Finding the strain along [11-20] under uniaxial stress at which AlGa2InO6 (R3) reaches the wanted mean nearest-neighbour distance

Goal: the strain along [11-20] under uniaxial stress at which the mean nearest-neighbour distance of AlGa2InO6 (R3) reaches 1.9301 Å, within 0.0009 Å. Calculations with MACE-MPA-0+D3(BJ) in MACE 0.3.16 answer this. The available settings are limited to -3, -2, -1 and 0 %.

Run 1 at 0 % gives 1.9355 Å. It is known that stretching a crystal usually moves its atoms apart. With the value too high, the next setting is -2 %, and it gives 1.9242 Å.

A straight line through the last two runs reaches the target at about -1.0 %. The nearest available setting, -1 %, gives 1.9299 Å. The target, 1.9301 Å, is met within tolerance. Search complete.